# Debye temperature across crystals of three elements

We look for a crystal among 17 crystals of three elements with a Debye temperature of 1012.46 K. A deviation of up to 20.00 K is accepted. Each candidate is calculated separately with UPET at the PET-OMAD-S level. For all candidates, the mean atomic mass is known in advance:

| candidate | structure | mean atomic mass (u) |
|---|---|---|
| MgGeN2 | R3m | 31.24 |
| NiSbS | P2_13 | 70.84 |
| TiV2Si6 | C222 | 35.36 |
| InBSb2 | P3m1 | 92.29 |
| InPO4 | I4_1/amd | 34.96 |
| CuW2O6 | Fm-3m | 58.58 |
| Si7GeC8 | R3m | 22.83 |
| Al3InAs4 | Pm | 61.93 |
| LaGaSe3 | cubic perovskite | 89.11 |
| ZnBeS2 | I-42d | 34.63 |
| Al3Sb2As | I-4m2 | 66.56 |
| Al5Sb4As | Cm | 69.69 |
| AlGa2P3 | P3m1 | 43.23 |
| Zr5HfN6 | C2/m | 59.89 |
| Si2P2O | Cmc2_1 | 26.82 |
| HfTa4C5 | C2/m | 96.23 |
| NbCu3Se4 | P-43m | 74.93 |

For crystals of three elements, earlier results link mean atomic mass and Debye temperature. As the mean atomic mass rises, the Debye temperature usually falls. The choice follows that link.

For ZnBeS2, the first candidate, we get 476.11 K.

The result is below the target. The next candidate should have a lower mean atomic mass. We take Si7GeC8, whose mean atomic mass is 22.83 u, and get 1026.44 K.

This crystal matches the target within the tolerance. The search is done.